### The lattice parameter a of Y3AlGaN5 (Cm) and the share of Y replaced by Sc that delivers it

Our target is a lattice parameter a of 10.185 Å for Y3AlGaN5 (Cm), within 0.040 Å, and the setting to vary is the share of Y replaced by Sc. Each run is a PBEsol calculation in VASP 6.6.1. The choice is limited, as the calculations can be carried out only at 0, 33.3, 66.7 and 100 %.

Starting at 0 %, we obtain 10.615 Å. The search began at an extreme setting, and the result came out too high. That leaves settings on one side only. Trying 33.3 % next gives 10.410 Å. The linear estimate from the two latest runs is about 70 %. Running at 66.7 %, the nearest possible setting, gives 10.309 Å. That moved in the right direction but fell short, so we go further, to 100 %, and get 10.115 Å. The target of 10.185 Å falls in the gap between two neighbouring settings, 66.7 % and 100 %, and neither result is within the tolerance. The search therefore stops with 100 % as the closest, at 10.115 Å. Drawing a straight line between the two results suggests the target would be met at about 88 %.